### Finding the biaxial strain in the (100) plane at which K2PdCl4 (P4/mmm) reaches a target band gap

Calculations with PBEsol in SIESTA 5.4.2 were used to determine the biaxial strain in the (100) plane at which K2PdCl4 (P4/mmm) attains a band gap of 1.483 eV, within 0.005 eV. Structural relaxation had been carried out beforehand with r2SCAN. Only the settings 0, +1.2, +2.4 and +3.6 % are accessible in the present set of runs.

At 0 %, the initial calculation yields 1.415 eV. +1.2 % was tried next, because the first run, made at the end of the range of settings, gave a value that was too low and left candidates on one side only. It gave 1.449 eV. The linear estimate from the last two runs is about +2.4 %. Choosing the nearest setting, +2.4 %, gives 1.483 eV. This lies within the tolerance, and the search for 1.483 eV ended after three runs.